The task is to find the biaxial strain in the (001) plane that gives RuSi (CsCl type) a mean nearest-neighbour distance of 2.5564 Å, to within 0.0020 Å. The runs use PBE in VASP. Calculations are available only at the following settings: -1, 0, +1 and +2 %.

We start at +2 % and obtain 2.5683 Å. The value so far is too high. Since stretching a crystal usually moves its atoms apart, the next run moves to +1 %, which gives 2.5554 Å. That falls within the tolerance, which ends the search. It took two runs in total.